This search covers 12 crystals of two elements. It seeks a Fermi velocity of 6.0 ×10⁵ m/s (tolerance 0.4 ×10⁵ m/s) and calculates it with PBEsol in VASP 6.6.1 for one candidate at a time. Candidates and their mean nearest-neighbour distance, known from earlier calculations:

\begin{tabular}{lrr}
\hline
candidate & structure & mean nearest-neighbour distance (Å) \\
\hline
LaTe & CsCl type & 3.353 \\
LaGa3 & Cu3Au type & 3.108 \\
SiGe2 & fluorite & 2.658 \\
CrGe & NiAs type & 2.463 \\
EuF2 & fluorite & 2.490 \\
ErP2 & P6/mmm & 2.571 \\
MgIn2 & I4/mmm & 3.148 \\
In3Au & Pmm2 & 3.125 \\
CdPb2 & I4/mmm & 3.226 \\
Cu3Rh & Cmmm & 2.561 \\
AlP & P6\_3/mmc & 2.347 \\
Ni3Au & R-3m & 2.472 \\
\hline
\end{tabular}

Among crystals of two elements, a larger mean nearest-neighbour distance has mostly gone with a higher Fermi velocity in earlier results, and the choice follows this. First: In3Au, with a Fermi velocity of 12.4 ×10⁵ m/s. That is too high, so a crystal with a smaller mean nearest-neighbour distance is next: ErP2, at 2.571 Å. It gives 1.5 ×10⁵ m/s. Too low. Next comes LaGa3, with a larger mean nearest-neighbour distance of 3.108 Å, giving 5.9 ×10⁵ m/s. This is the crystal the search was for, and no further candidate is checked.